Among 13 crystals that contain sulfur, the search is for a crystal with a minimum direct gap of 3.3 eV, allowing 0.1 eV. Each candidate's minimum direct gap is computed in turn with OFR2 in VASP 6.6.1. Each candidate's mean atomic mass is known from the outset and appears in the table below.

| candidate | mean atomic mass (u) |
|---|---|
| Ba5Se4S (Immm) | 103.5 |
| La2S3 (P-3m1) | 74.8 |
| Mg5Se4S (Immm) | 46.9 |
| ScAgS2 (P3m1) | 54.2 |
| HgPb2SeS2 (P-3m1) | 126.3 |
| Mg2Zn2CdS5 (I-4m2) | 45.2 |
| AgGaS2 (P3m1) | 60.4 |
| MgS (P6_3mc) | 28.2 |
| CdS (wurtzite) | 72.2 |
| InCdPS (R3m) | 72.6 |
| ScCdPS (R3m) | 55.1 |
| AlGaAu2S4 (I-4) | 77.4 |
| Sr2CaS3 (P-3m1) | 51.9 |

Among crystals that contain sulfur, previous calculations indicate that a higher mean atomic mass usually goes with a smaller minimum direct gap. This trend informs which candidate to examine next.

The search starts with AlGaAu2S4, which gives 0.5 eV. Since the value is too low, the next candidate should have a lower mean atomic mass. Mg2Zn2CdS5, with 45.2 u, gives 2.3 eV. The last result lies below the target, which points to a crystal with a lower mean atomic mass. MgS, at 28.2 u, produces 3.7 eV. The search ends without a candidate to propose. Its guiding rule and the values computed so far narrow the mean atomic mass of the desired crystal to the range from 28.2 u to 45.2 u, and no candidate left untried falls inside it. Of the crystals examined, MgS came closest, at 3.7 eV.